A wanted ionisation energy among films with (100) faces

Which of 10 films with (100) faces has an ionisation energy of 7.050 eV, within 0.100 eV? This is found by calculations with PBE in SIESTA, one candidate at a time. A separate method, LDA, was used earlier to relax the structures. For each candidate, band gap has already been calculated. The results are given in the table.

```
candidate        crystal structure    film  band gap (eV)
LiAgS(100)                    Cmcm   6.8 Å           2.12
SiPbO4(100)                 Pmn2_1   6.0 Å           0.36
K2NiAs2(100)                  Cmcm   6.4 Å           0.51
Ti2Ni2SiGe(100)             Pmn2_1   3.6 Å           0.17
B3SbAs2(100)                  Imm2   3.5 Å           1.10
Sc2InN3(100)                  C2/m   9.5 Å           0.18
ZrTiO4(100)                   P2_1  14.5 Å           2.50
Mg3Zn2O5(100)                 C2/m  17.1 Å           0.16
SnPb4Se5(100)               I4/mmm   4.3 Å           1.40
HfTiO4(100)                P-42_1m   9.3 Å           3.04
```

Earlier results are available for films with (100) faces. They show that those with a larger band gap mostly have a higher ionisation energy, and the candidates are chosen accordingly. A first calculation is made for Sc2InN3(100). It gives 3.882 eV. This is too low. So a crystal with a larger band gap is taken next: LiAgS(100), with 2.12 eV. It gives 4.848 eV. Too low a value is found. Next comes HfTiO4(100), whose band gap is larger, at 3.04 eV. The result is 7.316 eV. The result is too high. A smaller band gap is therefore sought. ZrTiO4(100) is chosen (2.50 eV), and it gives 7.000 eV. The crystal sought has therefore been found.